For Al5Ga2As7 (C2), the biaxial strain in the (100) plane is sought at which the density comes to 4.223 g/cm³ within 0.010 g/cm³. The runs use PET-OMat-S+D3(BJ) in UPET. Calculations are available only at the following settings: -3, -1.5, 0, +1.5 and +3 %.

The first run, at +1.5 %, gives 4.083 g/cm³.

The value so far is too low. Since stretching a crystal usually lowers its density, the next run uses -1.5 %, which gives 4.221 g/cm³. With 4.221 g/cm³ at -1.5 %, the target of 4.223 g/cm³ is met after two runs.